# A crystal with the wanted surface energy among films with (11-20) faces

This search covers 13 films with (11-20) faces. The aim is a surface energy of 0.96 J/m², within 0.09 J/m², calculated with MACE-MPA-0 in MACE 0.3.16, one crystal after another. Earlier calculations supply the mean nearest-neighbour distance of the candidates. They appear in the following table.

```json
[
  {"candidate": "Y2SeC(11-20)", "crystal structure": "R-3m", "film": "3.7 Å", "mean nearest-neighbour distance (Å)": 2.3920},
  {"candidate": "LaBiS3(11-20)", "crystal structure": "P3m1", "film": "6.9 Å", "mean nearest-neighbour distance (Å)": 2.6565},
  {"candidate": "WMo2C3(11-20)", "crystal structure": "P-6m2", "film": "5.8 Å", "mean nearest-neighbour distance (Å)": 2.0988},
  {"candidate": "Ti(11-20)", "crystal structure": "hcp", "film": "4.3 Å", "mean nearest-neighbour distance (Å)": 2.6598},
  {"candidate": "ZrTi2NbN4(11-20)", "crystal structure": "R3m", "film": "4.6 Å", "mean nearest-neighbour distance (Å)": 2.0844},
  {"candidate": "Al4GaAs5(11-20)", "crystal structure": "R3m", "film": "4.1 Å", "mean nearest-neighbour distance (Å)": 2.4343},
  {"candidate": "MgCdSeS(11-20)", "crystal structure": "R3m", "film": "4.2 Å", "mean nearest-neighbour distance (Å)": 2.4517},
  {"candidate": "MnCrTe2(11-20)", "crystal structure": "R3m", "film": "4.4 Å", "mean nearest-neighbour distance (Å)": 2.7060},
  {"candidate": "ZrRuN2(11-20)", "crystal structure": "R-3m", "film": "9.9 Å", "mean nearest-neighbour distance (Å)": 2.0970},
  {"candidate": "In3SbAs2(11-20)", "crystal structure": "P3m1", "film": "6.6 Å", "mean nearest-neighbour distance (Å)": 2.6782},
  {"candidate": "BeGeAs2(11-20)", "crystal structure": "R3m", "film": "5.7 Å", "mean nearest-neighbour distance (Å)": 2.3037},
  {"candidate": "AlNiCu2(11-20)", "crystal structure": "P3m1", "film": "5.3 Å", "mean nearest-neighbour distance (Å)": 2.4097},
  {"candidate": "NbS(11-20)", "crystal structure": "NiAs type", "film": "4.9 Å", "mean nearest-neighbour distance (Å)": 2.4509}
]
```

The choice follows a trend from earlier results: in films with (11-20) faces, the mean nearest-neighbour distance and surface energy mostly move in opposite directions, so a larger mean nearest-neighbour distance points to a lower surface energy. ZrTi2NbN4(11-20) goes first, with a surface energy of 2.44 J/m². That is too high, so we move to a crystal with a larger mean nearest-neighbour distance: NbS(11-20), at 2.4509 Å. It gives 1.00 J/m². The result meets the target of 0.96 J/m², so this crystal is the answer.